The question now is at which biaxial strain in the (010) plane the minimum direct gap of Al2GaP3 (C222) reaches 1.36 eV, to within 0.01 eV. I answer it with LDA calculations in CP2K 2026.2. The crystal structures had been relaxed beforehand with a different method, PBEsol. Keep in mind that the only settings I am able to compute are -3, -2, -1 and 0 %.

Starting at 0 %, I find 1.54 eV.

My first run used a setting at one end of the range, and the value came out too high. That leaves settings on one side only, so I try −1 % next, which gives 1.45 eV.

The linear estimate from the last two runs is about −2.0 %. The nearest setting I can use is −2 %, and there I obtain 1.36 eV.

That is within the tolerance, so I stop here.